### Selecting one of the crystals that contain tantalum by its maximum zone-centre phonon frequency without LO shift

Which of 14 crystals that contain tantalum has a maximum zone-centre phonon frequency without LO shift of 697.2 cm⁻¹, within 20.0 cm⁻¹? The maximum zone-centre phonon frequency without LO shift is calculated for one candidate at a time, with PET-OMAD-S in UPET.

For each candidate, the volume per atom was calculated earlier. These values appear below.

```
candidate   structure  volume per atom (Å³)
ZrTa2Nb2N5     I4/mmm                 10.74
TiTa5C6         P-3m1                 10.78
TaNbAl6          C2/m                 15.62
TaPdGe         P4/nmm                 16.43
Ta2V3MoC6        P3m1                  9.74
Ta2Nb2AsP3         C2                 15.93
Ta2Al3C4     P6_3/mmc                 11.03
Ta3B2          P4/mbm                 12.39
Ta2Pb3O8           C2                 14.98
HfTaNbC3         I4mm                 11.35
HfTa3CN3        Pm-3m                 10.76
TiTa2NbSi4       Pmm2                 15.37
ZrTaGe2          R-3m                 18.57
TiTaNb2       Heusler                 17.24
```

Earlier results for crystals that contain tantalum show that those with a larger volume per atom mostly have a lower maximum zone-centre phonon frequency without LO shift. This trend guided the choice of candidates. The first candidate is HfTaNbC3. Its maximum zone-centre phonon frequency without LO shift is 649.1 cm⁻¹. The value is too low. The search moves to a smaller volume per atom. ZrTa2Nb2N5, with 10.74 Å³, gives 627.7 cm⁻¹. ZrTa2Nb2N5 does not follow the rule of thumb. Its result lies further from the target. Other factors besides the volume per atom play a part. The search continues. A smaller volume per atom should bring the value up. So we try Ta2V3MoC6, at 9.74 Å³. The result is 708.0 cm⁻¹. This crystal is the one sought. The search needed three runs in total.